Which of 9 crystals of space group Cmmm has a volume per atom of 31.85 Å³, within 0.80 Å³? To answer this, the volume per atom is calculated for one candidate at a time with PBE+D3(BJ) in CP2K 2026.2. For all candidates, the mean atomic mass is known already, as listed here.

```
candidate,mean atomic mass (u)
K2BiSbF12,39.81
SnTeO4,51.72
SiSn3O8,42.68
Te,127.60
LaAl2,64.29
Sr4BiSb,113.54
Ga2CdAs2,80.34
LaBi2,185.62
SnSiO4,35.13
```

Previous results show a trend within crystals of space group Cmmm: a higher mean atomic mass mostly goes with a larger volume per atom. The search uses this to choose. For the first candidate, K2BiSbF12, the volume per atom comes out as 17.92 Å³. This is too low, so a crystal with a higher mean atomic mass comes next: Te, whose mean atomic mass is 127.60 u. It gives 31.75 Å³. The search concludes with Te, whose value of 31.75 Å³ meets the target.